Using PBEsol in VASP, I looked for the biaxial strain in the (001) plane at which the density of IrGe (Pnma) equals 14.14 g/cm³ to within 0.01 g/cm³. I could only run the calculations at -1, -0.5, 0, +0.5 and +1 %, so the answer has to come from those settings.

The first calculation, at 0 %, comes out at 14.22 g/cm³. So far the value was too high. It is well established that stretching a crystal usually lowers its density, so the next setting to try was +0.5 %, and it gave 14.16 g/cm³.

The last step helped but was not enough. Going on to +1 %, I obtained 14.10 g/cm³. No available setting meets the target of 14.14 g/cm³ within the tolerance. It sits between the results for +0.5 % and +1 %, which are neighbours, and the nearer one is +0.5 % at 14.16 g/cm³. Interpolating linearly between the two puts the target at about +0.67 %.